This section describes a search among 9 crystals with the cubic perovskite structure for a lattice parameter a of 3.5854 Å, within a tolerance of 0.0300 Å. Each candidate was calculated in turn with PBEsol+D3 as implemented in SIESTA 5.4.2.

For all candidates, the mean atomic mass is already known. The values are given in the following table.

```
candidate	mean atomic mass (u)
CaSiO3	23.2
KCdF3	41.7
AlBiO3	56.8
KPbF3	60.7
LaAlO3	42.8
SrSiO3	32.7
CsCdF3	60.5
RbCdF3	51.0
KMgF3	24.1
```

Among crystals with the cubic perovskite structure, a higher mean atomic mass mostly goes with a larger lattice parameter a, according to earlier results. This guides which candidate to try next. A first calculation for RbCdF3 gives 4.3981 Å. Too high a value calls for a lower mean atomic mass. The next candidate is CaSiO3, at 23.2 u, and it gives 3.5704 Å. The search is complete: this is the crystal being looked for.